The question is which of the 14 crystals that contain arsenic reaches a band gap of 2.39 eV within 0.05 eV. Each candidate gets its own calculation with mTASK in VASP. The structures were relaxed with HSE06 before these calculations.

The candidates and their known mean atomic mass are as follows:

```
candidate              mean atomic mass (u)
Cd2Si2AsP3 (C2)                        56.1
Sc2AlGa4InAs8 (Pm)                     69.4
Sc3AlGa4As8 (Pm)                       65.0
Cd2Ge2AsP3 (C2)                        67.2
ScAlGa4In2As8 (Pm)                     73.7
Mg2SiSnAs4 (I-4)                       61.9
MgSiAs2 (I-42d)                        50.6
AlGa4In3As8 (Pm)                       78.1
MgGeAsP (I2_12_12_1)                   50.7
MgGeSbAs (I2_12_12_1)                  73.4
Cd2Sn2AsP3 (C2)                        78.8
MgSnAsP (I2_12_12_1)                   62.2
MgSnAs2 (I-42d)                        73.2
Mg2Ge2SbAs2P (C2)                      62.1
```

Earlier results on crystals that contain arsenic give a trend. Where the mean atomic mass is higher, the band gap is mostly smaller. The choice of candidate follows it.

Mg2Ge2SbAs2P goes first and gives 1.91 eV.

That is too low. The next candidate has a lower mean atomic mass. It is Cd2Si2AsP3, at 56.1 u, and it gives 2.28 eV.

The value is too low. So the next pick is MgGeAsP, whose mean atomic mass is lower, at 50.7 u. It gives 2.31 eV.

This is below the target. A candidate with a lower mean atomic mass is needed, and MgSiAs2 (50.6 u) is chosen. It gives 2.42 eV.

This crystal matches the target. The search ends after four runs.